Calculations with revPBE in SIESTA were used to find the biaxial strain in the (001) plane that brings the band gap of Sr2HfTiO6 (Amm2) to 2.83 eV within 0.01 eV. Structural relaxation was carried out beforehand with PBE. The computed settings are restricted to -3, -2, -1 and 0 %.

The search starts at 0 %, with a result of 2.76 eV.

An end setting was used first and its value is too low. Only one side is left to search, and -1 % comes next, with 2.83 eV. This meets the target within the tolerance, so the search terminates.